## Worked exercise: screening germanium-doped crystals for a given substitution energy

We searched among 13 germanium-doped crystals for one with a substitution energy of 1.199 eV, within 0.100 eV, calculating the substitution energy of one candidate at a time with PBEsol in the unnamed plane-wave code.

The change in volume per atom of each candidate was already known from earlier calculations and is listed below.

| candidate | crystal structure | defect | change in volume (%) |
|---|---|---|---|
| YGaO3 | Pnma | Ge-doped, cell of 40 atoms | 1.3 |
| Mo5Si3 | I4/mcm | Ge-doped, cell of 48 atoms | 0.3 |
| Cu4SnP10 | R3m | Ge-doped, cell of 30 atoms | -0.3 |
| TiAlCu2 | Heusler | Ge-doped, cell of 32 atoms | 0.0 |
| Zr5Si3 | P6_3/mcm | Ge-doped, cell of 48 atoms | 0.2 |
| Ca2NCl | R-3m | Ge-doped, cell of 28 atoms | 5.9 |
| Al3Cu2 | P-3m1 | Ge-doped, cell of 30 atoms | 0.9 |
| ZrZnN2 | P3m1 | Ge-doped, cell of 36 atoms | 3.0 |
| GaAgBrN | R3m | Ge-doped, cell of 28 atoms | 1.0 |
| Cu2Sb | P4/nmm | Ge-doped, cell of 24 atoms | -1.8 |
| TiNbAl2Ru4 | R-3m | Ge-doped, cell of 32 atoms | 0.0 |
| K5CuSb2 | R-3m | Ge-doped, +1.2% biaxial strain in the (0001) plane, cell of 32 atoms | -0.2 |
| Cu2ZnSnS4 | I-4 | Ge-doped, cell of 32 atoms | 2.2 |

Earlier data on germanium-doped crystals showed a larger change in volume per atom mostly paired with a higher substitution energy. The next candidate was chosen with this in mind.

For the first candidate, Ge-doped Ca2NCl, the calculation gave 3.676 eV.

The last value exceeded the target, so Ge-doped Cu2ZnSnS4, with its smaller change in volume per atom of 2.2 %, was calculated next, giving 2.069 eV.

From the last two results, a linear estimate gave a change in volume per atom of about 0.2 %. Of those not yet calculated, Ge-doped Zr5Si3 was nearest at 0.2 %. It gave 0.022 eV.

Treating the last two results as lying on a straight line suggested a change in volume per atom of about 1.3 %, so Ge-doped YGaO3, with 1.3 %, was calculated next, yielding 2.542 eV.

A straight line through the last two results put the target at a change in volume per atom of about 0.7 %. Of the remaining candidates, Ge-doped Al3Cu2 came nearest, at 0.9 %, and gave 0.874 eV.

The last value fell short of the target, so Ge-doped GaAgBrN, with its larger change in volume per atom of 1.0 %, was calculated next, giving 1.266 eV.

With the value inside the tolerance around the target of 1.199 eV, this crystal was the answer, found after six runs.